Finding the strain along [001] under uniaxial stress at which Zr2CN (P4/mmm) reaches a target volume per atom

Which strain along [001] under uniaxial stress gives Zr2CN (P4/mmm) a volume per atom of 12.38 Å³? We accept results within 0.02 Å³. The calculations use the unnamed code with PBEsol. We can only run the calculation at -3, -1.5, 0, +1.5 and +3 %. No other settings are available.

The first setting is -1.5 %. It gives 12.14 Å³. From physics we know that stretching a crystal usually gives it more volume. The current value is too low, so we move to +1.5 %. The result is 12.38 Å³. The result lies within the tolerance of the target value. We stop.